## Pressure as a means of setting the lattice parameter a of MoSi2 (I4/mmm)

Calculations with PBE in CP2K are used to locate the pressure at which the lattice parameter a of MoSi2 (I4/mmm) reaches 3.1722 Å to within 0.0060 Å. Runs are limited to 0, 3, 6 and 12 GPa, and no intermediate settings are available.

The initial calculation at 0 GPa yields 3.2167 Å.

Physically, pressure usually shortens the lattice parameters. As the value so far is too high, the next run was made with 3 GPa, which yields 3.2005 Å.

From the last two runs, a linear estimate puts the target at roughly 8.2 GPa. The run at 6 GPa, the nearest available setting, gives 3.1853 Å.

The change was in the right direction but too small, so we move further to 12 GPa and obtain 3.1574 Å.

Between the neighbouring settings 6 GPa and 12 GPa the result passes the target of 3.1722 Å, but neither of them falls within the tolerance. Of the two, 6 GPa comes closest, with 3.1853 Å. Interpolating linearly, the target would be reached at about 8.8 GPa.